**Which of the crystals that contain tantalum has the wanted phonon-limited resistivity at 300 K**

Which of 14 crystals that contain tantalum comes to a phonon-limited resistivity at 300 K of 15 μΩ cm, give or take 2 μΩ cm? To find out, r2SCAN calculations in the unnamed plane-wave code are run for one candidate at a time. The following table gives, for each candidate, the Fermi velocity obtained in earlier calculations.

| candidate | structure | mean Fermi velocity (×10⁵ m/s) |
|---|---|---|
| TaCu2 | P6/mmm | 5.5 |
| Ta2Si | CdI2 type | 4.9 |
| TiTaCN | R3m | 6.8 |
| TaMo2 | I4/mmm | 8.1 |
| ZrTaC2 | P-4m2 | 6.0 |
| TiTaN2 | P-6m2 | 3.8 |
| TaWC | R3m | 5.4 |
| TiTaC2 | R3m | 5.2 |
| TaRuWMo | F-43m | 4.2 |
| TaSiC2 | P3m1 | 3.4 |
| TiTaC2 | P-4m2 | 5.8 |
| TaNb | CsCl type | 5.6 |
| TiTaRe2 | P4mm | 5.6 |
| TaW2Mo | P4/mmm | 8.1 |

The choice is guided by earlier results for crystals that contain tantalum, in which the phonon-limited resistivity at 300 K mostly falls as the Fermi velocity rises.

The search opens with TaWC, for which the result is 21 μΩ cm. That is too high, so a crystal with a higher Fermi velocity is chosen next: TiTaC2 (P-4m2), whose Fermi velocity is 5.8 ×10⁵ m/s. It gives 15 μΩ cm. The result lies within the allowed deviation from the target, and this crystal ends the search.